## Which of the crystals that contain tin meets a set longitudinal speed of sound

Using the unnamed code with PBE, we calculate the longitudinal speed of sound of 10 crystals that contain tin one at a time, until one reaches 5.956 km/s within 0.100 km/s. For guidance, the known mean atomic mass of every candidate is listed here.

| candidate | mean atomic mass (u) |
|---|---|
| Ca4SnPbO8 (P2/m) | 43.87 |
| Ge3Sn3P8 (R-3m) | 58.70 |
| SnO2 (P4_2/mnm) | 50.24 |
| ZrSnC2 (P3m1) | 58.49 |
| RbKSn2O3 (R-3m) | 58.57 |
| ZrSn3S8 (R-3m) | 58.65 |
| Mg2SnO4 (spinel) | 33.05 |
| Sn4As3P (Pm-3m) | 91.32 |
| Ge3Sn3N8 (R3) | 49.01 |
| CuPtSn2 (P-3m1) | 124.01 |

The choice is guided by earlier results for crystals that contain tin: where the mean atomic mass is higher, the longitudinal speed of sound is mostly lower.

A first run on ZrSn3S8 yields 4.089 km/s. The value lies below the target. Next is Mg2SnO4, whose mean atomic mass of 33.05 u is lower, and it gives 6.974 km/s. A straight line through the last two results puts the target at a mean atomic mass of about 42.08 u. Of the candidates left, Ca4SnPbO8 comes nearest with 43.87 u, and it gives 5.934 km/s. The search is therefore over: this crystal meets 5.956 km/s.